At which share of Ru replaced by Pd does the density of Ru (hcp) come to 12.596 g/cm³, within 0.030 g/cm³? We answer this with PBEsol calculations in VASP 6.6.1. The available settings are limited to 0, 25, 50, 75 and 100 %.

Starting at 25 % gives 12.505 g/cm³. Too low. One point gives no direction, so the second run is at 0 %, giving 12.606 g/cm³. This is within tolerance of the target, so the search ends.